## AlP (zinc blende): adjusting biaxial strain in the (001) plane to reach a given minimum direct gap

The question is which biaxial strain in the (001) plane gives AlP (zinc blende) a minimum direct gap of 4.6 eV, allowing a deviation of 0.1 eV. I answer it with PySCF, at the PBE0 level. Before these calculations I relaxed the crystal structures with a different method, PBEsol. Only the settings -1, 0, +1 and +2 % are open to calculation.

Beginning with 0 %, I get 4.9 eV. The value is above the target. A single run does not tell me the direction, so I try +2 % next and get 4.6 eV. The result falls inside the tolerance, and I stop the search at this point.